## Selecting one of the crystals that contain lanthanum by its maximum zone-centre phonon frequency without LO shift

Among 15 crystals that contain lanthanum, we look for a maximum zone-centre phonon frequency without LO shift of 299.54 cm⁻¹. A deviation of up to 30.00 cm⁻¹ is accepted. Candidates are calculated one by one with PBE, using the unnamed code.

Earlier calculations give the bulk modulus of each candidate:

```
candidate           bulk modulus (GPa)
LaAl3O6 (R3)                       180
La2YScO6 (Pm)                       58
NaLaZr2O6 (P4/mmm)                 157
La3ScGe3 (P-6m2)                    56
LaAl3Pd (I4mm)                      85
La2Al3BiO9 (P-3m1)                 190
LaZr2CuO6 (P4/mmm)                 160
La2ScAlO6 (R3)                     122
La3In (Cu3Au type)                  38
CaLaAl2O6 (Fm-3m)                  175
NaLaZr2O6 (Cmmm)                   145
LaAg3Si2 (P6/mmm)                   86
La2Sn (P6_3/mmc)                    47
LaYNb2O8 (C2)                      101
La4BiSb (I4mm)                      49
```

Earlier results for crystals that contain lanthanum give a useful rule. A higher bulk modulus mostly comes with a higher maximum zone-centre phonon frequency without LO shift. So the bulk modulus guides the choice.

The search begins with La3In, which gives 101.41 cm⁻¹. Since the result is too low, we choose a crystal with a higher bulk modulus. This is LaAl3Pd, at 85 GPa. Its result is 312.91 cm⁻¹. This is the crystal we wanted. It took two runs.